### Finding the biaxial strain in the (0001) plane that gives SrZrN2 (R-3m) the right volume per atom

This search looks for the biaxial strain in the (0001) plane that brings the volume per atom of SrZrN2 (R-3m) to 13.9 Å³, to within 0.1 Å³, using LDA in GPAW. Because runs can only be performed at -2.4, -1.6, -0.8 and 0 %, the question comes down to choosing among these settings.

Starting at −2.4 %, the calculation returns 13.4 Å³. It is known that stretching a crystal usually gives it more volume. Since the value found so far is too low, the search shifts accordingly to −1.6 %, where the result is 13.5 Å³. The last step went the right way but not far enough, so the next run goes further, to −0.8 %. It gives 13.7 Å³. A linear estimate from the last two runs points to roughly 0.00 %, so the next run uses the nearest available setting, 0 %, and yields 13.9 Å³. This is within the tolerance of the target value, so no further runs are needed.